Here is how I searched the 9 crystals of the CdI2 type for one with a Fermi velocity of 3.990 ×10⁵ m/s, to within 0.100 ×10⁵ m/s. Each Fermi velocity was calculated separately with r2SCAN in VASP. The geometries come from an earlier relaxation with PBE+D3(BJ), not from these calculations. I started from the known mean atomic mass of each candidate, listed in the table below.

```
candidate,mean atomic mass (u)
NbTe2,116
TaSe2,113
VS2,38
HfTe2,145
PtTe2,150
ZrTe2,115
VSe2,70
TaS2,82
TiSe2,69
```

Earlier results for crystals of the CdI2 type show that those with a higher mean atomic mass mostly have a higher Fermi velocity, and I used this to guide the choice.

I started with VS2, whose Fermi velocity came out at 3.441 ×10⁵ m/s. That is too low, so next I took a crystal with a higher mean atomic mass: TiSe2, whose mean atomic mass is 69 u. It gave 3.949 ×10⁵ m/s. That makes this crystal the one being looked for, and the search stops here.